The task: find, among 10 crystals of space group Cc, a crystal whose mean nearest-neighbour distance equals 2.35 Å to within 0.02 Å. PBEsol calculations in GPAW handle one candidate at a time.

The candidates and their known mean atomic masses:

```
candidate	mean atomic mass (u)
Cu2GeS3	49
Cd4SiS6	61
AlGa2As3	65
SiGeAs2O	53
BiSbTe3	143
Na4GeO3	27
Cu2GeTe3	97
BaHfGe2Cl	99
Cu2GeSe3	73
InCuSeS	72
```

Earlier results on crystals of space group Cc guide the search. In that group, crystals whose mean atomic mass is higher mostly have a larger mean nearest-neighbour distance.

1. We start with SiGeAs2O, which gives 1.99 Å.
2. Too low, so we turn to a higher mean atomic mass and pick Cu2GeTe3 (97 u). The result is 2.54 Å.
3. A straight line through the last two results places the target at a mean atomic mass of about 82 u. Among the remaining candidates, Cu2GeSe3 comes nearest, with 73 u, and gives 2.38 Å.
4. A linear estimate from the last two results suggests a mean atomic mass of roughly 69 u. The closest remaining candidate is InCuSeS (72 u), which yields 2.36 Å.

With this the target 2.35 Å is reached, and this crystal is our answer. The search uses four runs.